The task is to find, among 15 crystals that contain carbon, one with a density of 5.0 g/cm³ (within 0.4 g/cm³). Candidates are calculated one by one using PBE in CP2K.

The candidates and their known mean atomic mass are as follows.

```
candidate  structure  mean atomic mass (u)
ZnCO3           R-3c                  25.1
TaBC2           P3m1                  53.9
Zr2Nb4C3       P-3m1                  65.6
NbCrSiC         Pmm2                  46.2
PbC3O8          Cmmm                  30.9
TiTaC2           R3m                  63.2
Hf4CN3          R-3m                  96.0
Si3GeSnC3         Cm                  39.0
WMoC2           P3m1                  76.0
Hf4P4C        I4/mmm                  94.4
CrW3C2N2        Fmm2                  81.9
TiNbAlC        P-6m2                  44.9
Hf2MoCN2        P3m1                  82.2
HfSi2C3         P3m1                  45.1
Hf5CN4          C2/m                  96.0
```

The choice is guided by earlier results for crystals that contain carbon. There, crystals with a higher mean atomic mass mostly had a higher density.

We start with NbCrSiC and get 6.2 g/cm³.

The last result sits above the target. Next comes PbC3O8, with its lower mean atomic mass of 30.9 u, and it gives 4.9 g/cm³.

This is the one. No further candidates are needed.